## Finding a crystal with a chosen ionisation energy among films with (110) faces

Among 14 films with (110) faces, I want one whose ionisation energy is 9.1 eV, within 0.1 eV. I run HSE06@PBE in GPAW, one candidate after another. Before computing the values, I relaxed the structures with PBEsol. Each candidate's band gap, taken from earlier calculations, is shown below.

```
candidate     crystal structure                     film  band gap (eV)
Na4H3F(110)              P4/mmm                   11.8 Å            4.3
LuNbO4(110)            I4_1/amd                    5.0 Å            5.5
CsTlICl(110)               P4mm                   13.7 Å            3.6
AlP(110)            zinc blende                   11.6 Å            1.9
GeO2(110)                C222_1                   13.2 Å            2.4
MgTe(110)                     –  12 Å, Te at the surface            1.2
HfO2(110)              I4_1/amd                    4.2 Å            4.5
NaBr(110)             rock salt                    4.2 Å            5.0
Li2GeO3(110)             Cmc2_1                   14.3 Å            5.2
Li3Sb(110)                Fm-3m                   11.5 Å            1.4
CsF(110)              rock salt                    8.4 Å            6.2
HfSiO4(110)            I4_1/amd                    4.7 Å            5.8
GaAlP2(110)               I-42d                    3.9 Å            2.8
SiGe2Sn(110)              I-42d          4.1 Å, H-capped            2.5
```

Earlier results for films with (110) faces show that those with a larger band gap mostly have a higher ionisation energy. I use this to choose candidates.

1. I begin with NaBr(110) and get an ionisation energy of 7.1 eV.
2. That is below the target. Next is HfSiO4(110), with a larger band gap of 5.8 eV. Result: 9.1 eV.

This crystal fits, which ends the search.